On the choice of strain along [1-100] under uniaxial stress that gives MoPb2 (P6_422) a desired density

This section follows a search for the strain along [1-100] under uniaxial stress that gives MoPb2 (P6_422) a density of 12.67 g/cm³, within 0.01 g/cm³, the density being calculated with MACE-MPA-0 in MACE. At our disposal are runs at the settings -2.25, -1.5, -0.75 and 0 % and at no others, and it is within this set that the answer has to be found.

Starting at 0 %, one obtains 12.52 g/cm³. It is known that stretching a crystal usually lowers its density. With the current value too low, this fixes the side on which the search must continue, and the run with −0.75 % returned 12.57 g/cm³.

The last two runs, joined by a straight line, suggest that the target is reached at about −2.25 %. We therefore take −2.25 %, the nearest setting, and obtain 12.67 g/cm³. That is close enough to 12.67 g/cm³, so no further run is needed.